# Which biaxial strain in the (110) plane gives BAs (zinc blende) the wanted volume per atom

Goal: a volume per atom of 13.8 Å³ for BAs (zinc blende), within 0.1 Å³, by choice of biaxial strain in the (110) plane. The runs are done with LDA in CP2K. The calculations can be set up for the following settings and no others: -1.2, 0, +1.2 and +2.4 %.

A first run at +1.2 % returns 13.5 Å³. It is known that stretching a crystal usually gives it more volume. The value so far is too low, so the next run uses +2.4 %, with a result of 13.8 Å³. This falls within the tolerance. The search is complete after two runs.